# Tuning TiH (P4_2/mmc) to a wanted strain normal to the plane by varying the biaxial strain in the (001) plane

To find the biaxial strain in the (001) plane that brings the strain normal to the plane of TiH (P4_2/mmc) to -1.10 % (within 0.20 %), I ran a series of r2SCAN calculations with GPAW. You can't pick an arbitrary value here. Runs are possible only at -2.4, -1.2, +1.2 and +2.4 %.

Starting at +2.4 %, the run gives -2.22 %. The value so far is too low. Since a crystal that is stretched in a plane usually gets thinner across it, the next setting to try is +1.2 %, and that gives -1.11 %. That is within the tolerance, so the search stops here.